We search among 12 crystals that contain titanium for one with a formation energy of -0.56 eV/atom. A difference of 0.10 eV/atom is allowed. Each candidate is calculated in turn with PBE in GPAW.

Below is the mean nearest-neighbour distance of each candidate, as found in earlier calculations.

```
candidate              mean nearest-neighbour distance (Å)
LaTiTaO6 (P312)                                       2.04
TiNbAl2Cu4 (P4/mmm)                                   2.61
Mg2TiSiO6 (R3)                                        1.88
TiNiSn (half-Heusler)                                 2.57
Zr2TiNbSi4 (Pm)                                       2.55
Ti3TaC4 (Pm-3m)                                       2.19
SrTiAl2O6 (R32)                                       1.92
Ti3InC (Pm-3m)                                        2.30
ZrTi2MoC4 (P2/m)                                      2.19
SrZrTi2O6 (P4/mmm)                                    2.08
TiCr2Ge6 (C222)                                       2.59
ZrHf2TiO8 (Pmm2)                                      2.03
```

Earlier results hold a useful hint for crystals that contain titanium. Those with a larger mean nearest-neighbour distance tend to have a higher formation energy. So the mean nearest-neighbour distance guides the search.

1. We start with SrTiAl2O6. The result is -2.75 eV/atom.
2. This lies below the target. So we move to a larger mean nearest-neighbour distance. Ti3InC has 2.30 Å and gives -0.59 eV/atom.

This crystal meets the target of -0.56 eV/atom. The search ends after two runs.